### Screening sulfur-doped crystals that contain selenium for substitution energy

Among 10 sulfur-doped crystals that contain selenium, one with a substitution energy of -0.174 eV within 0.010 eV is sought. Candidates are calculated one after another using PET-MAD-S 1.6 in UPET. The table below lists the distance to the site's neighbours of each candidate, taken from earlier calculations.

| candidate | crystal structure | defect | mean distance to neighbours (Å) |
|---|---|---|---|
| Cu3AsSe4 | I-42m | S-doped, cell of 32 atoms | 2.2801 |
| OsSe2 | Pa-3 | S-doped, cell of 24 atoms | 2.4461 |
| Cu3PSe4 | Pmn2_1 | S-doped, cell of 32 atoms | 2.2505 |
| LiSbSe2 | – | S-doped, sheet, cell of 32 atoms | 2.7235 |
| MgHgSe2 | P-4m2 | S-doped, cell of 32 atoms | 2.5359 |
| PtTeSe | P3m1 | S-doped, cell of 27 atoms | 2.4853 |
| K3BaSe2Cl | P4/mmm | S-doped, cell of 28 atoms | 3.1138 |
| As2Se3 | – | S-doped, sheet, cell of 30 atoms | 2.4842 |
| PbSe | rock salt | S-doped, cell of 32 atoms | 3.0345 |
| PdTeSe | P3m1 | S-doped, cell of 27 atoms | 2.4821 |

Earlier calculations on sulfur-doped crystals that contain selenium indicate that distance to the site's neighbours and substitution energy mostly rise together: a larger distance to the site's neighbours usually accompanies a higher substitution energy. The candidates are chosen accordingly. For the first candidate, S-doped PbSe, the calculation gives 0.004 eV. Since the result is too high, S-doped LiSbSe2 is chosen next for its smaller distance to the site's neighbours (2.7235 Å). Its calculation yields -0.173 eV. This crystal thus meets the target of -0.174 eV within the tolerance and ends the search after two runs.